# Setting the volume per atom of CdO (wurtzite) by adjusting the biaxial strain in the (11-20) plane

The volume per atom of CdO (wurtzite) should come to 16.088 Å³, within 0.020 Å³. Runs with PBEsol in VASP 6.6.1 search for the biaxial strain in the (11-20) plane that gives it. Runs are possible only at -2, -1, 0, +1 and +2 %.

First run at 0 %: 16.294 Å³. Because stretching a crystal usually gives it more volume, a value that is too high points to −2 % as the next setting. It gives 16.097 Å³. The target, 16.088 Å³, is reached within tolerance, so the search ends here after two runs.